## Searching among crystals that contain tin for a wanted volume per atom

We want to find, among 12 crystals that contain tin, a crystal with a volume per atom of 13.03 Å³, allowing 0.70 Å³ either way. The volume per atom is calculated for one candidate after another with revTPSS in VASP.

Before starting, it helps to list what we already know: the mean atomic mass of every candidate.

| candidate | structure | mean atomic mass (u) |
|---|---|---|
| MgCdSnO3 | Pmm2 | 51 |
| Mg4SiSnO8 | P3m1 | 27 |
| Ge3SnO8 | C222 | 39 |
| Ge8Sn3C | Pm | 79 |
| Sn2TeS | P4/mmm | 99 |
| GeSnSeS | P3m1 | 76 |
| HfSiSn2O8 | Cmmm | 48 |
| InSn | CsCl type | 117 |
| Li2SnTeO6 | R3 | 36 |
| Sn3C5 | P-43m | 52 |
| CdSnAs2 | P-4m2 | 95 |
| SrCaSn2O6 | Fm-3m | 46 |

When we look at earlier results for crystals that contain tin, a higher mean atomic mass tends to go with a larger volume per atom. That gives us a sensible way to choose. The first candidate is Li2SnTeO6, and its volume per atom comes out as 10.50 Å³. Too low. The next candidate should have a higher mean atomic mass, so we take SrCaSn2O6, at 46 u, and get 13.40 Å³. This is within the tolerance of the target, so this crystal is the one we were looking for.